Runs with PBEsol in the unnamed plane-wave code were carried out on TiNi (CsCl type) to find the pressure that gives a volume per atom of 12.46 Å³, within 0.04 Å³. Calculations can be carried out only at the following settings: -2, -1, 0, 0.3, 0.7, 1.5, 3, 5, 7.5 and 10 GPa.

A first run was made at 0 GPa, giving 13.11 Å³. Because pressure lowers the volume per atom, a value that is too high indicates on which side the next setting should lie. The run is therefore made with 5 GPa. It gives 12.76 Å³. The linear estimate based on the last two runs is about 9.29 GPa. Since 10 GPa is the nearest available setting, it was chosen, giving 12.45 Å³. The value is accepted, since it falls within the tolerance of the target. The search ends after three runs.